Screening crystals that contain tin for a target minimum direct gap

The search covers 12 crystals that contain tin, with the goal of a minimum direct gap of 1.49 eV within 0.10 eV. One candidate at a time is calculated with PBE, run in GPAW 26.7.0.

The volume per atom of each candidate is already known from earlier calculations and is listed in the table below.

| candidate | structure | volume per atom (Å³) |
|---|---|---|
| CsRbSn2Br6 | P4/mmm | 40.91 |
| SiSnC2 | P-4m2 | 13.18 |
| Mg4SiSnO8 | P2/m | 10.33 |
| HfSiSnO6 | P2 | 20.55 |
| SnPb2Te4 | Ama2 | 37.15 |
| HfAl2SnO6 | P4/mmm | 10.35 |
| K2SnTe3 | Cmce | 37.79 |
| Cs2Sn4Br5Cl5 | Cm | 35.94 |
| Sn2O3 | P2_1/c | 14.45 |
| SrSnB2O6 | R-3 | 12.29 |
| Mg2Zn3SnSe3S3 | P31m | 24.67 |
| PtSnSe | P2_13 | 21.46 |

In earlier results for crystals that contain tin, candidates with a larger volume per atom have mostly had a smaller minimum direct gap. This is used here to narrow the choice.

The search starts with Mg2Zn3SnSe3S3. Its calculated minimum direct gap is 1.18 eV. The result lies below the target, so the next choice is PtSnSe, with a smaller volume per atom of 21.46 Å³. This gives 0.69 eV. Against the rule of thumb, PtSnSe gave a value further from the target. The volume per atom alone does not decide the outcome, and the search goes on. Since the last result is too low, Sn2O3 is chosen next for its smaller volume per atom of 14.45 Å³. The calculation gives 1.46 eV. Its result matches the target of 1.49 eV within the tolerance, so the search stops after three runs with this crystal.